At which share of Sb replaced by P does GaSb (zinc blende) have a density of 4.72 g/cm³? We accept a deviation of 0.07 g/cm³. The calculations use PBE+D3 in CP2K 2026.2. The available settings are 0, 25, 50, 75 and 100 %. No other values can be used.

We start at 75 %. The result is 4.51 g/cm³. This falls short of the target. One point is not enough to choose a direction. At 25 % we get 5.14 g/cm³. A linear estimate from the last two runs gives about 58 %. The nearest setting available is 50 %. There we get 4.87 g/cm³. No setting meets the tolerance. The neighbouring settings 50 % and 75 % give results on either side of 4.72 g/cm³. The better of the two is 50 %, at 4.87 g/cm³. Linear interpolation puts the target near 60 %.